Among 10 sheets that contain sulfur, we look for one whose interlayer binding energy comes to 0.2648 J/m², with a tolerance of 0.0060 J/m². We compute the interlayer binding energy candidate by candidate, using r2SCAN+D3(BJ) in VASP. The table below lists the layer spacing for each candidate, taken from earlier calculations.

| candidate | form | layer spacing (Å) |
|---|---|---|
| WTeS | parallel, S over W | 6.628 |
| GaInSeS | parallel, Se over In | 8.128 |
| GaInS2 | turned 180°, S over In | 8.057 |
| SnTeS | parallel, Te over Te | 6.348 |
| Bi2S3 | parallel, S over S | 10.210 |
| BiSbTe2S | parallel, Te over S | 11.007 |
| SnS2 | turned 180°, S over a deeper S | 5.989 |
| In2SeS | parallel, S over Se | 9.050 |
| SnSeS | turned 180°, Se over S | 6.859 |
| HfSeS | parallel, Se over S | 6.630 |

Earlier results show a trend for sheets that contain sulfur. When their layer spacing is larger, their interlayer binding energy is mostly lower, so I let this guide the choice. The first candidate is GaInSeS, and its interlayer binding energy is 0.2535 J/m². Since the last value is too low, the next candidate is GaInS2, with a smaller layer spacing of 8.057 Å. We obtain 0.2566 J/m². With the result below the target, we turn to a smaller layer spacing. The candidate SnSeS has a layer spacing of 6.859 Å and gives 0.1658 J/m². Instead of approaching the target, the result for SnSeS moves away from it. So the layer spacing is only part of the picture, and we carry on. With the result below the target, we turn to a smaller layer spacing. The candidate SnS2 has a layer spacing of 5.989 Å and gives 0.2661 J/m². The result falls within the tolerance, so this is the crystal the search is after.